### Adjustment of pressure to a target mean nearest-neighbour distance in Ba2ZrTiO6 (P4/mmm)

We determine the pressure for which the mean nearest-neighbour distance of Ba2ZrTiO6 (P4/mmm) comes to 2.1342 Å, within 0.0030 Å, by a sequence of calculations with PBEsol in VASP 6.6.1. At settings other than 0, 4, 8, 12 and 16 GPa, no runs could be done.

The first run, at 8 GPa, gives 2.1457 Å. It is known that pressure usually brings the atoms closer together. With the current value too high, the search therefore moves to 16 GPa, where the result is 2.1211 Å. A linear estimate from the last two results places the target near 11.7 GPa. The run is made at 12 GPa, the closest available setting, and yields 2.1329 Å. With this value the tolerance is met, and the search is complete.